The aim is to find the strain along [1-100] under uniaxial stress at which HfVCN (R3m) has a density of 10.483 g/cm³, within 0.008 g/cm³. Each run is a PBEsol calculation in VASP. Runs can only be done at -1.5, -0.75, 0, +0.75 and +1.5 %.

The search starts at +0.75 %. The result is 10.357 g/cm³. So far the result is too low. It is known that stretching a crystal usually lowers its density. This points to 0 % as the next setting, which gives 10.399 g/cm³.

Drawing a straight line through the last two results puts the target near -1.50 %. The next run is at -1.5 %, the nearest setting available, and gives 10.481 g/cm³. This is within the tolerance, and the search ends after three runs.